Determination of the pressure at which TaNb3N4 (C2/m) attains a specified lattice parameter c

The pressure at which the lattice parameter c of TaNb3N4 (C2/m) reaches 5.444 Å, within 0.003 Å, is sought. It is determined by calculations with r2SCAN in VASP. The available settings are restricted to 0, 2.5, 5 and 10 GPa.

A first calculation is made at 0 GPa, with the result 5.478 Å.

A value that is too high has been obtained up to this point. Given that pressure usually shortens the lattice parameters, the next run is made at 5 GPa. The result is 5.445 Å. With this result inside the tolerance, the search is complete after two runs.